We seek the pressure for which the calculated mean nearest-neighbour distance of NiS (NiAs type) equals 2.28 Å within 0.01 Å. All runs use PBEsol in VASP. The admissible settings are 0, 5, 10 and 15 GPa, and no values between them are computed.

The search starts at 0 GPa. The result there is 2.34 Å. So far the value is too high. It is known that pressure usually brings the atoms closer together. The search therefore moves to 5 GPa, with the result 2.32 Å. A straight line through the last two points puts the target near 15.0 GPa. We run at 15 GPa, the nearest available setting, and obtain 2.28 Å. Since this value is within the tolerance, no further run is needed. In total, the search took three runs.